## Screening crystals with the fluorite structure by density of states near the Fermi level

Which of 13 crystals with the fluorite structure has a density of states near the Fermi level of 0.275 states/eV per atom, within 0.020 states/eV per atom? The density of states near the Fermi level is calculated with r2SCAN in Quantum ESPRESSO 7.5, one candidate at a time. The structures used here are PBE relaxations.

For every candidate the mean atomic mass is known in advance:

```json
[
  {"candidate": "NbH2", "mean atomic mass (u)": 32},
  {"candidate": "MoSi2", "mean atomic mass (u)": 51},
  {"candidate": "ZrH2", "mean atomic mass (u)": 31},
  {"candidate": "HfH2", "mean atomic mass (u)": 60},
  {"candidate": "WSi2", "mean atomic mass (u)": 80},
  {"candidate": "FeSi2", "mean atomic mass (u)": 37},
  {"candidate": "CoMo2", "mean atomic mass (u)": 84},
  {"candidate": "CrH2", "mean atomic mass (u)": 18},
  {"candidate": "ScH2", "mean atomic mass (u)": 16},
  {"candidate": "VH2", "mean atomic mass (u)": 18},
  {"candidate": "TiH2", "mean atomic mass (u)": 17},
  {"candidate": "TiSi2", "mean atomic mass (u)": 35},
  {"candidate": "NiSi2", "mean atomic mass (u)": 38}
]
```

The choice is guided by earlier results for crystals with the fluorite structure: where the mean atomic mass is higher, the density of states near the Fermi level is mostly higher as well. For CoMo2, the first candidate, the density of states near the Fermi level comes out as 0.967 states/eV per atom. Too high. Next comes ScH2, with a lower mean atomic mass of 16 u. Result: 0.219 states/eV per atom. The result falls short of the target, so a crystal with a higher mean atomic mass follows. CrH2, with 18 u, gives 0.257 states/eV per atom. The result lies within the tolerance, so this is the crystal being sought.